I was looking for one among 12 films with (10-10) faces with an electron affinity of 3.3 eV, to within 0.1 eV. Each candidate was calculated in turn in GPAW using HSE06@PBE. All structures had been relaxed with r2SCAN first, and the calculations here were done on those.

The band gap of each candidate was already known from earlier calculations:

| candidate | crystal structure | film | band gap (eV) |
|---|---|---|---|
| MgO(10-10) | wurtzite | 5.7 Å | 4.550 |
| ZnO(10-10) | wurtzite | 5.6 Å | 2.983 |
| MgTe(10-10) | wurtzite | 15.8 Å | 3.221 |
| GaAs(10-10) | wurtzite | 3.4 Å | 2.452 |
| BeS(10-10) | wurtzite | 11.8 Å | 4.515 |
| GaP(10-10) | wurtzite | 10.0 Å | 2.113 |
| ZnSe(10-10) | P6_3mc | 3.4 Å | 3.168 |
| AlP(10-10) | wurtzite | 13.4 Å | 2.511 |
| AlInO3(10-10) | P6_3/mmc | 8.5 Å | 3.027 |
| MgZn2Cd3O6(10-10) | P31m | 5.1 Å | 2.786 |
| SiSn(10-10) | wurtzite | 3.7 Å, H-capped | 2.083 |
| Al2GaB3N6(10-10) | P31m | 12.8 Å | 3.732 |

For films with (10-10) faces, a larger band gap had mostly gone with a smaller electron affinity in earlier results. I chose candidates with that in mind.

The first candidate was ZnO(10-10), and its electron affinity came out as 4.3 eV.

That was too high, so I took a crystal with a larger band gap next: BeS(10-10), with a band gap of 4.515 eV. It gave 2.5 eV.

Joining the last two results with a straight line gave about 3.834 eV for the band gap needed. I picked Al2GaB3N6(10-10) (3.732 eV), the nearest one left, and got 2.1 eV.

The step to Al2GaB3N6(10-10) led away from the target, against expectation, so the band gap did not tell the whole story. The search continued. Since the value was too low, I went for AlInO3(10-10), with a smaller band gap of 3.027 eV. It came out at 3.9 eV.

A straight line through the last two results put the target at a band gap of about 3.262 eV. Of the crystals left, MgTe(10-10) came nearest (3.221 eV), and it gave 3.1 eV.

From a linear estimate based on the last two results, the target corresponded to a band gap of roughly 3.173 eV. The closest remaining candidate was ZnSe(10-10), at 3.168 eV, which gave 3.3 eV.

That was within the tolerance of the target, so this crystal was the one I was looking for.